The task is to find the share of Te replaced by S at which Bi2P2Te3 (C2/m) has a mean nearest-neighbour distance of 2.90 Å, within 0.02 Å, using AM05 calculations in SIESTA 5.4.2. The calculations can only be run at a fixed set of settings: 0, 33.3, 50 and 83.3 %.

To begin with, a calculation at 50 % yields 2.58 Å. That is too low, and one run does not show which way to go, so a second run is made at 33.3 %. It gives 2.69 Å. Drawing a straight line through the last two results points to roughly 1 %. The closest setting on offer, 0 %, yields 2.89 Å. That is within the tolerance, so the search ends after three runs.